For Zr2HfGeO8 (Amm2), we search for the pressure that gives a change in volume per atom of -2.42 %, within 0.10 %. Each run uses PBEsol in Quantum ESPRESSO. We pick the answer from 1.5, 3, 4.5 and 6 GPa, because those are the only settings we can run.

Starting at 6 GPa, we obtain -3.15 %.

Our first run sits at an extreme setting, and its value comes out too low. Only settings on one side remain, so we try 4.5 GPa next, which gives -2.42 %. This lies within the tolerance, so the search stops here after two runs.